The goal is to find the biaxial strain in the (001) plane at which the volume per atom of SiGe5N8 (Cc) comes to 11.963 Å³, give or take 0.020 Å³. The tool for this is PET-OMat-S, run in UPET 0.3.1. Runs were possible at a fixed set of values, namely -2.4, -1.6, -0.8 and 0 %.

The first run, at 0 %, gives 12.370 Å³.
The result is too high. Basic physics says that stretching a crystal usually gives it more volume. This makes -1.6 % the sensible next setting. It returns 12.096 Å³.
A linear estimate from the last two runs puts the target near -2.38 %. We run at -2.4 %, the nearest setting. The result is 11.966 Å³.
That is within the tolerance, so the search ends here.